Among 14 crystals that contain rubidium, I looked for one with a band gap of 1.636 eV to within 0.100 eV, running LDA in SIESTA 5.4.2 on one candidate after the other. Earlier calculations already provide the formation energy of all candidates:

```
candidate            formation energy (eV/atom)
CsRbW4N12 (F-43m)                       −0.0647
RbCd2AsSe (I-4m2)                       −0.3743
Cs3Rb3Au2Ge8 (Pmm2)                     −0.3345
Rb2TeBr5Cl (I4mm)                       −1.5009
Rb2Mg5Sn3 (I4/mmm)                      −0.2807
RbNaPb2Br6 (P4/mmm)                     −1.3706
RbY2AgF8 (P2/m)                         −3.7130
Rb2NbBiO6 (Fm-3m)                       −2.1208
RbNaPb2F6 (P4/mmm)                      −2.5302
RbNaPb2Cl6 (P4/mmm)                     −1.5176
CsRbW4O12 (F-43m)                       −2.6473
RbMgHBr2 (Pmmm)                         −1.5021
RbNaPb2I6 (P4/mmm)                      −1.1309
CsRbW4S12 (F-43m)                       −0.6841
```

In earlier results for crystals that contain rubidium, the formation energy and the band gap mostly move in opposite directions. A higher formation energy therefore points to a smaller band gap, and that guides the choice.

I started with Rb2TeBr5Cl and got a band gap of 1.495 eV.

The result is below the target, so I moved to a crystal with a lower formation energy, namely RbNaPb2Cl6 at −1.5176 eV/atom. It gives 1.641 eV.

With this result inside the tolerance, the search is complete after two runs.